# Finding the pressure that sets the lattice parameter a of ZrMoSiGe (Pmmm)

We look for the pressure at which ZrMoSiGe (Pmmm) has a lattice parameter a of 3.470 Å. A deviation of up to 0.003 Å is accepted. Each run is an r2SCAN calculation with VASP. Runs are only possible at 0, 3, 6 and 12 GPa.

The search begins at 0 GPa, with a result of 3.535 Å. The last result is too high. The relevant physics is that pressure usually shortens the lattice parameters. 6 GPa lies on the side this suggests. Its result is 3.500 Å. The last two runs suggest, by a straight line, a setting of about 11.1 GPa. The closest we can use is 12 GPa. It gives 3.470 Å. This value is close enough to the target of 3.470 Å. The search took three runs.